## Finding a crystal with a wanted Fermi velocity among crystals of space group Cmmm

This search covers 10 crystals of space group Cmmm. The aim is a Fermi velocity of 11.9 ×10⁵ m/s, with a tolerance of 0.2 ×10⁵ m/s, and the Fermi velocity is computed with LDA in VASP for one candidate at a time. Earlier calculations already give the mean nearest-neighbour distance for every candidate. These values are collected here.

```
candidate  mean nearest-neighbour distance (Å)
NbSi                                      2.57
Mo2SiGe                                   2.51
Ag3Au                                     2.83
HfTiSi2                                   2.61
W2SiGe                                    2.53
TiVSi2                                    2.49
CuRuMo2                                   2.64
CoRh                                      2.49
CoNi2Cu                                   2.43
CoCu                                      2.38
```

We let earlier results guide the search. For crystals of space group Cmmm, those with a larger mean nearest-neighbour distance have mostly shown a higher Fermi velocity.

The first candidate is CoNi2Cu, and its Fermi velocity comes out as 2.2 ×10⁵ m/s. Since the value is too low, we picked Ag3Au, which has a larger mean nearest-neighbour distance of 2.83 Å. The result is 12.0 ×10⁵ m/s. This crystal is the one we were looking for, so the search stops here.